## Finding the strain along [11-20] under uniaxial stress at which InAlSb2 (P3m1) reaches a given volume per atom

I looked for the strain along [11-20] under uniaxial stress at which the volume per atom of InAlSb2 (P3m1) comes to 32.36 Å³, within 0.02 Å³, using PET-MAD-S 1.6 in UPET. Settings other than -0.75, 0, +0.75 and +1.5 % cannot be run.

The first setting is 0 %. The result is 32.13 Å³.

The value so far is too low. Since stretching a crystal usually gives it more volume, the next run was +1.5 %, which gave 32.36 Å³. That is within the tolerance of the target, so the search ends here.